# Finding a wanted minimum direct gap among crystals that contain aluminium

The aim is to find, among 15 crystals that contain aluminium, one with a minimum direct gap of 0.539 eV ± 0.100 eV. Candidates are calculated one by one with PBE in the unnamed plane-wave code. The volume per atom of each candidate is known from earlier calculations:

```
candidate       structure  volume per atom (Å³)
AlIn2BN4               Cm                 12.05
InAlSb2             P-4m2                 33.11
LuSc3Al2Ga2O12         R3                 10.68
AlInO3                R3m                 11.24
Y2AlGaN4             P3m1                 14.81
GaAlSb2                Cm                 30.06
KTi2AlO6           P4/mmm                 11.49
Al2B2AsP3            Amm2                 16.61
AlGa5N6                R3                 11.57
Sc2AlN3              Immm                 10.57
AlB2P3             Cmc2_1                 14.38
AlGaO3                R-3                  9.40
GaAl3N4             P-43m                 10.93
AlGa2Sb3             Imm2                 30.04
Al2Ga3As4P            R3m                 23.05
```

Earlier data on crystals that contain aluminium show a trend. A larger volume per atom mostly comes with a smaller minimum direct gap.

The first candidate is AlInO3. Its minimum direct gap comes out at 2.280 eV.

The result exceeds the target. We move to Al2Ga3As4P, with a larger volume per atom of 23.05 Å³, and get 0.727 eV.

Too high. Next is AlGa2Sb3, whose volume per atom is larger at 30.04 Å³. The result is 0.209 eV.

The search stopped after three runs. According to the results and the search rule, the wanted volume per atom lies between 23.05 Å³ and 30.04 Å³. No untried candidate has a volume per atom in this range. The closest result was 0.727 eV, for Al2Ga3As4P.